A screen of crystals of space group P2_1/c by volume per atom

The search covers 11 crystals of space group P2_1/c, looking for a volume per atom of 12.60 Å³ with a tolerance of 0.50 Å³. Each candidate is calculated separately with PBEsol in GPAW. The table gives the known mean atomic mass of every candidate.

| candidate | mean atomic mass (u) |
|---|---|
| OsSbSe | 130.32 |
| LuScAl2Se6 | 74.77 |
| TaIrO4 | 72.86 |
| ZrSnO4 | 45.66 |
| CsInTe3 | 126.11 |
| LuScAl2O6 | 36.99 |
| LuScAl2S6 | 46.62 |
| CaGa2As2 | 65.87 |
| TiSnO4 | 38.43 |
| IrAs2 | 114.02 |
| PdSeS | 72.48 |

Earlier results for crystals of space group P2_1/c show that those with a higher mean atomic mass mostly have a larger volume per atom, and this guides the choice of candidates.

The search opens with PdSeS, at 19.70 Å³. The next candidate, ZrSnO4, has a lower mean atomic mass of 45.66 u, chosen because the last result was too high. Its result is 12.41 Å³. With this result the crystal sought is found, and no further candidates are examined.